# Screening crystals with the half-Heusler structure that contain fluorine for a chosen density

Target: a density of 5.6 g/cm³, with a tolerance of 0.1 g/cm³, from a pool of 9 crystals with the half-Heusler structure that contain fluorine. We calculate candidates one by one with PBE in Quantum ESPRESSO. The mean atomic mass of each candidate is already known and listed here.

| candidate | mean atomic mass (u) |
|---|---|
| CaHF | 20.0 |
| CdHF | 44.1 |
| MnClF | 36.5 |
| LaOF | 58.0 |
| PbClF | 87.2 |
| SnAsF | 70.9 |
| CuClF | 39.3 |
| ZnHF | 28.5 |
| HgHF | 73.5 |

We can use what is known for crystals with the half-Heusler structure that contain fluorine. In earlier results, those with a higher mean atomic mass mostly had a higher density, so that is how we pick.

1. For LaOF, the first candidate, the density is 6.0 g/cm³.
2. Too high. We move to a lower mean atomic mass and take CdHF, with 44.1 u, which gives 5.6 g/cm³.

This is the crystal we were after, found after two runs.